Among 14 crystals that contain thallium, we look for an entropy at 298 K of 45.84 J/(K·mol of atoms), within 0.70 J/(K·mol of atoms). The entropy at 298 K of each candidate is calculated in turn, with PBEsol in VASP.

Before starting, it helps to look at what is already known. The mean nearest-neighbour distance of each candidate has been calculated before and is given below.

```
candidate	structure	mean nearest-neighbour distance (Å)
TlSbTe2	R-3m	3.13
Y3TlC	Pm-3m	2.63
TlNi2S2	I4/mmm	2.43
TlCu2Se2	I4/mmm	2.62
YTlTeS	C2/m	2.92
YTlSe2	R-3m	2.95
Y2Tl2Te3S	Cm	2.99
TlAgS	Pnma	2.69
TlBiTeSe	C2/m	3.06
Y2Tl2TeS3	Cm	2.87
Sc3TlC	Pm-3m	2.44
Y2TlAg	Heusler	3.18
TlCu2S2	I4/mmm	2.51
SrTl	CsCl type	3.48
```

Earlier results for crystals that contain thallium show that those with a larger mean nearest-neighbour distance mostly have a higher entropy at 298 K. We use this to guide the choice.

For Sc3TlC, our first candidate, the calculation gives 27.70 J/(K·mol of atoms). To bring the result up, we pick a crystal with a larger mean nearest-neighbour distance, namely Y2TlAg at 3.18 Å. The calculation gives 49.09 J/(K·mol of atoms). Fitting a straight line through the last two points, we aim for a mean nearest-neighbour distance of about 3.07 Å. That leads us to TlBiTeSe (3.06 Å), which gives 52.97 J/(K·mol of atoms). Here the rule of thumb fails: TlBiTeSe takes us further from the target. The mean nearest-neighbour distance alone does not decide the result, but we continue. To bring the result down, we pick a crystal with a smaller mean nearest-neighbour distance, namely TlAgS at 2.69 Å. The calculation gives 50.52 J/(K·mol of atoms). That is too high, so we turn to a crystal with a smaller mean nearest-neighbour distance: TlCu2S2, with 2.51 Å. It gives 40.57 J/(K·mol of atoms). The linear estimate gives a mean nearest-neighbour distance of about 2.61 Å. The nearest candidate left is TlCu2Se2, whose mean nearest-neighbour distance is 2.62 Å, and its result is 45.50 J/(K·mol of atoms). This result agrees with 45.84 J/(K·mol of atoms) within the tolerance, and the search ends with this crystal after six runs.